Which biaxial strain in the (10-10) plane gives Cd2Hg2SeS3 (P3m1) an in-plane stress of −1.375 GPa? We accept results within 0.100 GPa. The calculations use VASP with PBE. The choice is limited to -2, -1, +1 and +2 %. A run at a setting in between is not possible.

Our first calculation is at −1 %. It yields −0.668 GPa. The last run gives a value that is too high. The next setting follows from the fact that more stretching needs more tensile stress. It is −2 %, and it gives −1.363 GPa. The result lies within the tolerance of the target value. We stop.